We searched for the biaxial strain in the (0001) plane that brought the in-plane stress of SiO2 (P3_121) to -1.38 GPa, to within 0.10 GPa, using PBE calculations in SIESTA. Only a fixed set of settings was available for the simulations: -1.5, -0.75, +0.75 and +1.5 %.

The initial run was made at +0.75 % and gave 0.64 GPa. With the current value too high, the search drew on a basic fact: more stretching needs more tensile stress. Following it, the next run was made at -0.75 % and gave -0.67 GPa. According to a linear estimate from the last two points, the target lay at about -1.56 %. The run at -1.5 %, the nearest setting, gave -1.39 GPa. This matched -1.38 GPa closely enough, and the search was complete.